At what biaxial strain in the (0001) plane would the mean nearest-neighbour distance of YAl2InO6 (R32) reach 1.9410 Å, within 0.0020 Å? Calculations with PBE in Quantum ESPRESSO were used to find out. Only a fixed set of settings was available for the simulations: -3, -2, -1 and 0 %.

The initial run was made at −3 % and gave 1.9284 Å.

The value so far was too low. Since stretching a crystal usually moves its atoms apart, the next run used −1 %, which gave 1.9515 Å.

A straight line through the last two runs reached the target at about −1.9 %. The nearest available setting was −2 %, which gave 1.9398 Å.

This result fell within the tolerance, so no further runs were needed. In all, the search took three runs.